**Crystals of space group R3m: screening by elastic constant C33**

The aim is to find, among 9 crystals of space group R3m, one with an elastic constant C33 of 436 GPa (tolerance 10 GPa). Candidates are calculated one by one using MACE-MPA-0+D3(BJ) in MACE 0.3.16. Values of volume per atom from earlier calculations are listed for every candidate below.

```
candidate   volume per atom (Å³)
Ga5SbAs2P2                  22.8
YSc2InN4                    12.4
InBi3S6                     24.9
Sb2Te2S                     28.4
YSc3AlN5                    11.2
ZnCdSeS                     24.0
MgZn4O5                     12.1
AlGaIn3N5                   13.7
CuSiAsS                     18.6
```

Earlier results for crystals of space group R3m show that those with a larger volume per atom mostly have a lower elastic constant C33, and this guided the choice of candidates.

A first calculation for ZnCdSeS returns 107 GPa. With the result too low, the next choice is YSc3AlN5, which has a smaller volume per atom (11.2 Å³). The calculation gives 439 GPa. As this is close enough to the target of 436 GPa, no further crystals were examined.